### Looking among crystals of space group P-3m1 for a given elastic constant C33

Aim: find which of 12 crystals of space group P-3m1 reaches an elastic constant C33 of 46 GPa, give or take 10 GPa. Method MACE-MPA-0+D3(BJ), program MACE, one crystal at a time. The formation energy of every candidate is known from earlier calculations. I list them here.

| candidate | formation energy (eV/atom) |
|---|---|
| Ga2TeSe | -0.44 |
| Zr2Hf3S10 | -1.67 |
| Sc2GaInSe6 | -0.91 |
| CsNaSeO4 | -1.52 |
| LaScAl2O6 | -3.33 |
| GeSn4Se10 | -0.36 |
| LaYSc2O6 | -3.72 |
| ScGaCu2O4 | -1.98 |
| Al2GaInO6 | -2.55 |
| SrCa2Te3 | -1.72 |
| LaLuAl2O6 | -3.41 |
| BaHfP2O8 | -3.09 |

For crystals of space group P-3m1, earlier results suggest that the elastic constant C33 is mostly lower where the formation energy is higher. I pick candidates on that basis. The first crystal I calculate is LaScAl2O6, with an elastic constant C33 of 268 GPa. Too high. I switch to a higher formation energy, choosing CsNaSeO4 at -1.52 eV/atom: 90 GPa. A straight line through the last two results puts the target at a formation energy of about -1.07 eV/atom. Of the candidates left, Sc2GaInSe6 is nearest (-0.91 eV/atom), and it gives 108 GPa. Against the rule of thumb, Sc2GaInSe6 takes me further from the target. The formation energy alone does not decide it, and I go on. Since the value is too high, I pick GeSn4Se10, whose formation energy is higher at -0.36 eV/atom. Result: 22 GPa. Drawing a straight line through the last two points, I expect the target near a formation energy of -0.51 eV/atom. I take Ga2TeSe (-0.44 eV/atom) and get 50 GPa. This crystal meets the target of 46 GPa, and the search is over.